### Target band gap among crystals that contain lead

PBE0@PBE calculations in GPAW, one candidate at a time, seek a band gap of 1.67 eV (within 0.10 eV) among 9 crystals that contain lead. The crystal structures were relaxed beforehand with PBEsol.

Each candidate's mean atomic mass is known beforehand and listed below.

| candidate | mean atomic mass (u) |
|---|---|
| WMoPb2O8 (I-4) | 69 |
| Cs2CdPbBr6 (Fm-3m) | 106 |
| CdPbSe2 (Pmn2_1) | 119 |
| NbGaPb2O6 (P4/mmm) | 67 |
| TaPb2SbO6 (Amm2) | 81 |
| CdPbSeS (R3m) | 108 |
| Mg7PbTe2Se6 (Amm2) | 69 |
| CdPbS2 (R-3m) | 96 |
| Cs2Sn2Pb2O7 (P-3) | 79 |

In earlier results for crystals that contain lead, the band gap is mostly smaller where the mean atomic mass is higher. Candidates are chosen accordingly.

First candidate: Cs2CdPbBr6, giving 3.22 eV. Too high. Next is CdPbSe2, whose mean atomic mass is higher at 119 u, giving 1.69 eV. The result is within the tolerance, and this crystal is the one sought.